The aim here is to find the pressure that gives Al3NiPt (P3m1) a volume per atom of 13.78 Å³, within 0.06 Å³. I ran the calculations with LDA in SIESTA 5.4.2. Runs can be done at 0, 4, 8, 12 and 16 GPa and at no other setting.

At 0 GPa, the first run gave 14.41 Å³.

The current value is too high. Pressure lowers the volume per atom, so I chose 4 GPa as the next setting. It gave 14.08 Å³.

Following a straight line through the last two runs leads to about 7.6 GPa. The nearest available setting, 8 GPa, gave 13.78 Å³.

Since this lies within the tolerance, no further runs were needed. The search took three runs in total.